# Exercise: screening crystals that contain carbon for a chosen density

Which of 11 crystals that contain carbon has a density of 10.6 g/cm³, within 0.5 g/cm³? I calculate the density with r2SCAN in the unnamed code, one candidate at a time.

Below is the mean atomic mass of all candidates, known before the search.

| candidate | mean atomic mass (u) |
|---|---|
| LuYP4C4 (P4/m) | 43.58 |
| Ti2GaC (P6_3/mmc) | 44.37 |
| TiVC2 (P-6m2) | 30.71 |
| LiMgC12 (P6/mmm) | 12.53 |
| TiC3O8 (C2) | 17.66 |
| Nb4CN2 (I4/mmm) | 58.81 |
| CsCSN (Pnma) | 47.75 |
| TaW2CN2 (Cm) | 98.11 |
| V4C3O (R-3m) | 31.98 |
| Hf3C3N8 (Imm2) | 48.83 |
| TaW2C3 (P-6m2) | 97.44 |

To pick candidates, I rely on what earlier results show for crystals that contain carbon: those with a higher mean atomic mass mostly have a higher density. My first calculation is for Hf3C3N8, which gives 7.9 g/cm³. I need a higher value, so I go to a crystal with a higher mean atomic mass. For Nb4CN2, with 58.81 u, I get 8.0 g/cm³. Since the value is too low, I move to TaW2C3, whose mean atomic mass is higher at 97.44 u. The result is 15.1 g/cm³. After three runs, I have not found the crystal I am looking for. The results so far and the rule that guided the search put its mean atomic mass between 58.81 u and 97.44 u, but none of the candidates I have not yet tried falls in that range. The closest result was for Nb4CN2, at 8.0 g/cm³.